# Searching crystals of three elements for a target elastic constant C13

This search looks for an elastic constant C13 of 59.1 GPa, within 3.0 GPa, among 13 crystals of three elements, calculating one candidate at a time with PW91 in SIESTA 5.4.2.

Earlier calculations give the volume per atom of each candidate:

| candidate | structure | volume per atom (Å³) |
|---|---|---|
| Al2NiRh | P4/mmm | 12.9 |
| Sc2PCl3 | P4/mmm | 22.9 |
| ScInN2 | R-3m | 12.4 |
| Y2InN3 | P-3m1 | 14.3 |
| KMgAs | P4/nmm | 27.6 |
| LiLaAg2 | P4/mmm | 23.1 |
| MgSiP2 | I-42d | 21.6 |
| KMgP | P4/nmm | 25.5 |
| Al3As2N | I-4m2 | 18.5 |
| MgSnN2 | R3m | 14.8 |
| Al3P2N | I-4m2 | 17.1 |
| ScAlO3 | R3c | 10.0 |
| ZnCd2Se3 | I-4m2 | 27.8 |

Within crystals of three elements, earlier results indicate that the elastic constant C13 is mostly lower where the volume per atom is larger. This guides which candidate comes next. The search starts with ZnCd2Se3, which gives 44.5 GPa. The value falls short of the target, which points to a smaller volume per atom. KMgP, with 25.5 Å³, gives 17.2 GPa. Contrary to the rule, the result for KMgP is further from the target. Other factors besides the volume per atom play a part, and the search proceeds. A smaller volume per atom should raise the result, so Al3As2N (18.5 Å³) follows and gives 64.9 GPa. Above the target. Next is MgSiP2, whose volume per atom is larger at 21.6 Å³, giving 58.0 GPa. With this result, the crystal sought is found after four runs.